We look among 16 crystals of space group P3m1 for an elastic constant C11 of 115.1 GPa, within 10.0 GPa. The elastic constant C11 is computed for a single candidate at a time, using MACE-MPA-0 in MACE 0.3.16.

Earlier calculations give the volume per atom of each candidate. The table lists them.

| candidate | volume per atom (Å³) |
|---|---|
| Co7SiGe | 11.136 |
| ZrCrSiN3 | 9.570 |
| CdPbTeSe | 37.964 |
| CoCuAg | 13.834 |
| ZrTaNbO6 | 10.838 |
| CoIrRu2 | 13.406 |
| Ga3AlN4 | 11.442 |
| EuSnN2 | 17.939 |
| Al2In4PN5 | 15.717 |
| Ga3AsPN | 18.708 |
| Si7GeSnC7 | 12.210 |
| GaIn2As2P | 26.722 |
| HfTi3Al2C2 | 14.601 |
| CeLuO3 | 14.135 |
| BeHg2SeS2 | 23.273 |
| AlIn2As2N | 22.487 |

Among crystals of space group P3m1, a larger volume per atom mostly goes with a lower elastic constant C11, according to earlier results. The search uses this to pick the next candidate.

1. We start with BeHg2SeS2. The result is 61.8 GPa.
2. Too low. Ga3AsPN has a smaller volume per atom, namely 18.708 Å³, so it comes next. It gives 120.2 GPa.

So the search has found its crystal. It took two runs.